Searching crystals of space group P3m1 for a target Debye temperature

Among 14 crystals of space group P3m1, we look for one with a Debye temperature of 424 K, within 20 K. Each candidate is calculated in turn with SevenNet-l3i5 in SevenNet.

For every candidate, the mean atomic mass is known in advance:

```
candidate    mean atomic mass (u)
GaInAsN                     68.37
GaInSb2                    107.02
GaInP2                      61.62
HfNbAlC                     77.60
HfTi4NbN6                   45.58
ZrHfCrN3                    60.62
Al3CuAg                     50.47
Si7Sn5                      65.85
CoCuAgIr                   105.64
MgCd2Hg3Se6                110.39
NbVCN                       42.47
MgZn3Se4                    67.04
YAlO3                       32.78
InAlN2                      42.45
```

Earlier results for crystals of space group P3m1 show that those with a higher mean atomic mass mostly have a lower Debye temperature. This guides the choice among the candidates. The first candidate is ZrHfCrN3, with a Debye temperature of 387 K. This is too low, so a crystal with a lower mean atomic mass is next: Al3CuAg, with 50.47 u. It gives 239 K. Contrary to the expectation from its mean atomic mass, Al3CuAg is further from the target. We continue with this in mind. Since the value falls short of the target, YAlO3 follows, with a lower mean atomic mass of 32.78 u. It yields 437 K. That settles the search: this crystal is the one wanted.